This search runs through 16 crystals of space group Fm-3m, one PET-MAD-S 1.6 calculation in UPET 0.3.1 at a time, until a Debye temperature of 338.6 K, within 10.0 K, turns up.

The table below shows the volume per atom of every candidate, taken from earlier calculations.

| candidate | volume per atom (Å³) |
|---|---|
| Ba2CaMoO6 | 14.7 |
| Y6GaInC2 | 23.2 |
| Li6CdCl8 | 18.5 |
| Mg2CuAuF6 | 11.8 |
| Y6ZnGaC2 | 23.0 |
| BaSrGe6 | 23.4 |
| Y6AlGaC2 | 23.0 |
| Sr2VAlO6 | 10.9 |
| ZrZn3 | 16.0 |
| RbKCd2F6 | 16.9 |
| Cs2CdPbBr6 | 37.7 |
| TaNb3 | 18.2 |
| Cs2SnPbCl6 | 35.5 |
| Ba2TaBiO6 | 15.9 |
| Cs2PtCl6 | 30.7 |
| Rb2PtI6 | 40.5 |

Earlier results for crystals of space group Fm-3m show that those with a larger volume per atom mostly have a lower Debye temperature. This trend guides the choice of candidates.

First up is Cs2PtCl6, yielding 138.3 K. Too low. We turn to Li6CdCl8, whose volume per atom is smaller at 18.5 Å³, and obtain 337.1 K. The result meets the target of 338.6 K, so this crystal is the answer.